Aim: find the pressure at which Ge2Pb3Se5 (R-3m) has a lattice parameter c of 51.828 Å, within 0.030 Å, using PBE in CP2K 2026.2. Calculations can be done at 0, 0.5, 1, 1.5 and 2 GPa and at no other settings.

Starting at 1 GPa gives 51.970 Å. The value so far is too high. Since pressure usually shortens the lattice parameters, the next run uses 2 GPa, which gives 51.695 Å. A straight line through the two latest runs hits the target at about 1.52 GPa. At 1.5 GPa, the nearest available setting, the result is 51.833 Å. The target, 51.828 Å, is reached within tolerance, so the search ends here after three runs.